# Selection of a crystal with a given change in volume per atom from point defects in crystals that contain sulfur

A change in volume per atom of 1.339 %, to within 0.100 %, is sought among 11 point defects in crystals that contain sulfur. One candidate at a time is calculated with PET-MAD-S 1.6+D3(BJ) in UPET 0.3.1.

Earlier calculations have given the distance to the site's neighbours for every candidate. These values are collected below.

```
candidate    crystal structure                      defect  mean distance to neighbours (Å)
Zr2TiSe3S3                P3m1  Bi-doped, cell of 36 atoms                            2.754
Zn2SeS                     R3m  Cl-doped, cell of 28 atoms                            2.520
WMoTeS3                   P3m1  Se-doped, cell of 36 atoms                            2.532
InCuGeS4                   I-4  Si-doped, cell of 35 atoms                            2.163
Zn5HgSe3S3                P3m1  Mg-doped, cell of 36 atoms                            2.513
In4TeSe2S                 P3m1  Zn-doped, cell of 32 atoms                            2.525
AlAgS2                    P3m1                    2.78% Te                            2.606
SnS2                    P6_3mc                      25% Cl                            2.800
Zr2Sn2Se5S3                 Cm  As-doped, cell of 24 atoms                            2.682
HfSnSeS3                  P3m1  As-doped, cell of 24 atoms                            2.651
CuInS2                   I-42d  Cl-doped, cell of 32 atoms                            2.752
```

Among point defects in crystals that contain sulfur, those with a larger distance to the site's neighbours have mostly been found to have a larger change in volume per atom as well. The choice is guided accordingly.

The search is begun with Bi-doped Zr2TiSe3S3, for which 1.452 % is obtained. The value exceeds the target. Next, Cl-doped CuInS2 is chosen for its smaller distance to the site's neighbours (2.752 Å), and 1.359 % is obtained. The target, 1.339 %, is met by this crystal, which is therefore the one sought.